The aim is to find which of 14 crystals that contain fluorine has a refractive index of 2.325, within 0.030. The refractive index is calculated with PBE+D3(BJ) in VASP, one candidate at a time. From earlier calculations, the candidates have the following band gaps.

| candidate | band gap (eV) |
|---|---|
| SnF4 (I4/mmm) | 3.1 |
| LiAsNF (R3m) | 1.5 |
| CsF (CsCl type) | 6.1 |
| BiF5 (I4/m) | 1.9 |
| BeBrF (Ima2) | 5.2 |
| SbOF (Pna2_1) | 3.4 |
| AlOF (Pmmn) | 5.6 |
| TaF5 (I4/m) | 5.0 |
| RbCdF3 (cubic perovskite) | 3.2 |
| TiSnF8 (Cmmm) | 3.6 |
| BiAsF10 (P4/m) | 2.2 |
| GeF4 (I4/mmm) | 3.7 |
| PbF4 (I4/mmm) | 1.9 |
| NaAsNF (R3m) | 1.5 |

Earlier results for crystals that contain fluorine show that those with a larger band gap mostly have a lower refractive index, which guides the choice.

The refractive index of SbOF, the first candidate, comes out as 1.952. Since the value falls short of the target, LiAsNF follows, with a smaller band gap (1.5 eV) and a result of 2.302. The result is within tolerance, and the search ends with this crystal after two runs.